The question here is at which biaxial strain in the (001) plane the mean nearest-neighbour distance of W2MoO9 (Cmmm) reaches 1.911 Å, within 0.001 Å. Calculations with PET-OMAD-S in UPET 0.3.1 are used to answer it. Only the settings -1.6, -0.8, 0, +0.8 and +1.6 % were available for the runs.

A first run is made at +0.8 % and gives 1.906 Å.

It is known that stretching a crystal usually moves its atoms apart. With the present value too low, the next run therefore uses +1.6 %, which yields 1.911 Å. With this value inside the tolerance, the search is complete after two runs.